### A search over crystals of three elements for a set density

The task is to find, among 15 crystals of three elements, a crystal whose density is 4.51 g/cm³. A deviation of 0.40 g/cm³ is allowed. The calculations use PBE+D4 in VASP, one crystal after another.

We start from the mean atomic mass, which is known for all candidates:

```
candidate	structure	mean atomic mass (u)
Ba4Sb2N	I4/mmm	115.26
CsSnI3	cubic perovskite	126.46
BaZrO3	cubic perovskite	55.31
BaTiO3	P4mm	46.64
BPO4	I-4	17.63
Pd3PbC	Pm-3m	107.69
CsPbCl3	cubic perovskite	89.29
Ca3AsP	Pm-3m	45.23
CePt3B	P4mm	147.23
Lu2AlSb2	Immm	124.09
Sr2SO	P4/mmm	55.82
CaMn2P2	P-3m1	42.38
Ge2Sb2Te5	Cm	114.09
CaIrN2	R-3m	65.08
NaCN	Imm2	16.34
```

Earlier results for crystals of three elements show that those with a higher mean atomic mass mostly have a higher density. We use this to choose the next candidate.

The search begins with BaZrO3, which gives 6.13 g/cm³.

Too high. We move to a lower mean atomic mass and choose CaMn2P2 (42.38 u). This gives 4.31 g/cm³.

This is the crystal sought. We found it after two runs.